**IrO2 (rutile): finding the thickness of a film with (110) faces that gives the wanted mean nearest-neighbour distance**

Using SevenNet-0 in SevenNet 0.13.0, I searched for the thickness of a film with (110) faces at which IrO2 (rutile) has a mean nearest-neighbour distance of 1.967 Å, within 0.001 Å. Runs were only possible at 6.4, 9.6, 12.8 and 16 Å, so the answer is limited to those points.

I began at 6.4 Å and got 1.955 Å. With the first run at the end of the range already too low, the search could only move one way. Running 12.8 Å gave 1.967 Å. That matches 1.967 Å within tolerance, so the search is done.